Which biaxial strain in the (0001) plane gives MgZnO2 (R-3m) a volume per atom of 9.595 Å³, within 0.030 Å³? To find out, we ran r2SCAN+D3(BJ) calculations in VASP at several settings. We were able to run the calculations at 0, +1.5, +3 and +4.5 %, and at no other settings.

At +4.5 %, the starting point, the result is 9.978 Å³. With the value too high, the choice of the next setting follows from the fact that stretching a crystal usually gives it more volume. Accordingly, +1.5 % is tried next, and it yields 9.582 Å³.

The search is therefore complete after two runs. If the runs are interpolated, 9.595 Å³ itself corresponds to roughly +1.60 %.